I have 14 crystals that contain nitrogen to choose from and want one with a minimum direct gap of 1.04 eV, within 0.10 eV. The minimum direct gap is calculated with PBE in the unnamed plane-wave code, candidate by candidate. I start from the mean nearest-neighbour distance of each candidate, known from earlier calculations:

| candidate | mean nearest-neighbour distance (Å) |
|---|---|
| Sc3Al2N5 (C2/m) | 2.09 |
| Sc7GaN8 (C2/m) | 2.23 |
| Sc5InN6 (P2/m) | 2.25 |
| YAlGa2N4 (Pm) | 1.96 |
| YAlGa4N6 (Cm) | 1.96 |
| Hf3Si3N8 (Imm2) | 1.81 |
| Zr2N2O (P2_1/m) | 2.09 |
| V3Bi3N8 (Pm) | 1.94 |
| Y3AlN4 (R-3m) | 2.34 |
| Si3N4 (P31c) | 1.74 |
| YGaIn2N4 (Cm) | 2.09 |
| Sr6GaN5 (P6_3/mcm) | 2.37 |
| HfGeN2 (R-3m) | 2.29 |
| ScAl3Ga2N6 (Cm) | 1.93 |

For crystals that contain nitrogen, earlier results suggest that the minimum direct gap is mostly smaller where the mean nearest-neighbour distance is larger. I let this guide the search.

For Sc3Al2N5, the first crystal I calculate, the result is 1.56 eV.

The result lies above the target. Next I take Sc7GaN8, with a larger mean nearest-neighbour distance of 2.23 Å, and obtain 1.06 eV.

So this is the crystal the search was after, and I stop here.